Searching crystals that contain copper for a target phonon-limited resistivity at 300 K

Which of 15 crystals that contain copper has a phonon-limited resistivity at 300 K of 21.7 μΩ cm, within 0.8 μΩ cm? The phonon-limited resistivity at 300 K is calculated for one candidate at a time, with PBEsol in the unnamed plane-wave code.

The Drude plasma energy of each candidate is known from earlier calculations. The table below lists them.

| candidate | structure | Drude plasma energy (eV) |
|---|---|---|
| NiCu3 | P-6m2 | 6.39 |
| TiCu2Ag | I-4m2 | 3.89 |
| AlCuAu2 | I-4m2 | 6.49 |
| Al4Cu | I4/m | 9.80 |
| Sr2NiCuP2 | P-6m2 | 3.45 |
| NiCu3 | P4/mmm | 6.43 |
| TiCu2 | P6/mmm | 5.14 |
| CuIr | WC type | 6.02 |
| Cu5Sn | C2 | 6.75 |
| Al5Cu | Pmmm | 9.84 |
| ScCu | CsCl type | 5.24 |
| InCuPd2 | P4/mmm | 4.94 |
| Al3NiCu2 | P4/mmm | 6.49 |
| CuAgSn2 | P-3m1 | 7.47 |
| Al3Cu2 | P-3m1 | 6.13 |

Among crystals that contain copper, a higher Drude plasma energy mostly goes with a lower phonon-limited resistivity at 300 K. This is known from earlier results. The search uses it to pick candidates.

The search starts with Al4Cu, which gives 5.1 μΩ cm. That is too low. Next comes a crystal with a lower Drude plasma energy: AlCuAu2, at 6.49 eV. It gives 10.9 μΩ cm. The result is below the target. TiCu2Ag has a lower Drude plasma energy (3.89 eV) and is tried next. It gives 33.5 μΩ cm. A straight line through the last two results puts the target at a Drude plasma energy of about 5.25 eV. ScCu comes nearest among those left, at 5.24 eV. It gives 21.6 μΩ cm. This crystal fits. The search is complete after four runs.